Finding the biaxial strain in the (11-20) plane that gives AlSb (wurtzite) a target strain normal to the plane

At which biaxial strain in the (11-20) plane does the strain normal to the plane of AlSb (wurtzite) come to −1.9 %, within 0.2 %? Calculations with MACE-MPA-0 in MACE answer the question. A run is possible at -2.4, -1.2, +1.2 and +2.4 %, and at no setting in between or beyond.

At +1.2 %, the first calculation yields −0.9 %. The current value is too high, and a crystal that is stretched in a plane usually gets thinner across it. The search therefore continues with +2.4 %, where it finds −1.8 %. The target, −1.9 %, is reached within the tolerance, and the search stops.